This section looks for the biaxial strain in the (0001) plane that gives GaBP2 (P3m1) a mean nearest-neighbour distance of 2.0765 Å, within 0.0010 Å. All runs use LDA in GPAW. Calculations are available only at 0, +1.2, +2.4 and +3.6 %.

A first calculation at 0 % yields 2.0667 Å. A result that is too low calls for a change of setting. The change is chosen because stretching a crystal usually moves its atoms apart. +1.2 % is taken next. It yields 2.0760 Å. This meets the target. At +1.2 % the value is 2.0760 Å. The search took two runs.